Screening films with (010) faces for a target ionisation energy

To find a crystal among 11 films with (010) faces with an ionisation energy of 3.593 eV, within 0.100 eV, the candidates were calculated one by one with PBEsol, using VASP.

Earlier calculations had provided the mean nearest-neighbour distance for every candidate. These values are given in the following table.

| candidate | crystal structure | film | mean nearest-neighbour distance (Å) |
|---|---|---|---|
| SnPb2TeSe2(010) | Imm2 | 6.2 Å | 2.83 |
| Ge2N2O(010) | Cmc2_1 | 11.6 Å | 1.78 |
| Zn3CdO4(010) | Cm | 5.0 Å | 1.93 |
| Al2GaAsP2(010) | Imm2 | 17.6 Å | 2.37 |
| Sb4Te3S3(010) | Cm | 4.1 Å | 2.55 |
| AlInBSb3(010) | Cm | 4.2 Å | 2.38 |
| Al3Ga3Sb2As3P(010) | Cm | 18.4 Å | 2.45 |
| Al2GaInP4(010) | Cm | 9.8 Å | 2.36 |
| BaSbBr(010) | Fdd2 | 10.2 Å | 2.98 |
| TiGeO4(010) | Cmmm | 9.6 Å | 1.88 |
| AlInAsP(010) | Pm | 6.1 Å | 2.43 |

Among films with (010) faces, earlier results had shown that a larger mean nearest-neighbour distance was mostly accompanied by a lower ionisation energy. I used this to choose the next candidate.

First, TiGeO4(010) was calculated, with a result of 7.478 eV. To bring the value down, the search moved to a larger mean nearest-neighbour distance: BaSbBr(010), with 2.98 Å, gave 3.594 eV. With this result the crystal being looked for had been found, after two runs.